At which biaxial strain in the (001) plane does the mean nearest-neighbour distance of ZrTi5N6 (C2/m) reach 2.099 Å, within 0.001 Å? We answer this with r2SCAN calculations in VASP. Runs can be carried out at -2, -1, 0, +1 and +2 % but not in between or beyond these settings.

A first calculation at 0 % yields 2.107 Å. It is well established that stretching a crystal usually moves its atoms apart. With the current value too high, the sensible next choice is -2 %, and it yields 2.092 Å. A linear estimate through the two most recent results points to about -1.1 %. At -1 %, the nearest setting available, we get 2.099 Å. This meets the tolerance, and the search ends here, having taken three runs in total.